At what share of Ga replaced by Al does the lattice parameter a of HfZn3Ga3 (R-3m) reach 5.606 Å within 0.003 Å? Runs with SevenNet-0 in SevenNet 0.13.0 settle this. Calculations are available only at 0, 33.3, 66.7 and 100 %, so the answer must be chosen from these settings.

A first calculation at 33.3 % yields 5.623 Å. This is too high, and one run does not show which way to go, so a second run follows at 0 %. It gives 5.606 Å. This agrees with the target of 5.606 Å within the tolerance, so the search ends after two runs.